The question was which of 12 crystals that contain indium had a band gap of 2.854 eV, within 0.100 eV. I calculated the band gap for one candidate at a time with AM05 in VASP. All structures had been relaxed with r2SCAN first, and the calculations here were done on those. Here is the mean atomic mass for each candidate, which was known beforehand.

| candidate | mean atomic mass (u) |
|---|---|
| InCu7O4 (C2/m) | 51.97 |
| Y3AlInN5 (Imm2) | 47.86 |
| Al2InB3Sb6 (Cm) | 77.65 |
| ScInO3 (R-3c) | 41.55 |
| ScZn2Al2InO8 (C2/m) | 33.75 |
| YSc4InN6 (Cm) | 38.97 |
| Al2InB3Sb3As3 (Cm) | 65.94 |
| YScIn2N4 (R-3m) | 52.44 |
| Al2InB3As6 (Cm) | 54.23 |
| Rb2KInF6 (Fm-3m) | 43.88 |
| Zr10AlIn6Sn (P-31m) | 97.05 |
| In3Sb2P (Pmm2) | 103.16 |

Among crystals that contain indium, earlier results showed mean atomic mass and band gap mostly moving in opposite directions: a higher mean atomic mass usually meant a smaller band gap. This guided the choice.

1. The search began with Zr10AlIn6Sn, for which I got 0.000 eV.
2. Too low, so I moved to a lower mean atomic mass and tried Al2InB3As6, whose mean atomic mass is 54.23 u. The result was 0.198 eV.
3. The result was below the target, so the next candidate needed a lower mean atomic mass. I chose YSc4InN6 (38.97 u), which gave 0.498 eV.
4. The result fell short, so the next pick was ScZn2Al2InO8, which has a lower mean atomic mass (33.75 u). That gave 2.790 eV.

That matched the target of 2.854 eV within the tolerance, which made this crystal the answer.